For BiSbTe2Se (single layer), the biaxial strain in its plane is sought at which the minimum direct gap equals 0.97 eV to within 0.01 eV. The calculations use PBEsol in Quantum ESPRESSO. The runs are restricted to the settings -3, -1.5, 0, +1.5 and +3 %. Intermediate values cannot be computed.

Starting at 0 %, the result is 1.03 eV. Too high. With one run only, the direction is unclear, and a second run at −1.5 % is made. It yields 1.08 eV.

From a straight line through the last two points, about +1.8 % is expected to meet the target. The nearest setting is +1.5 %, and it gives 0.97 eV. This is within the tolerance, and the search ends here.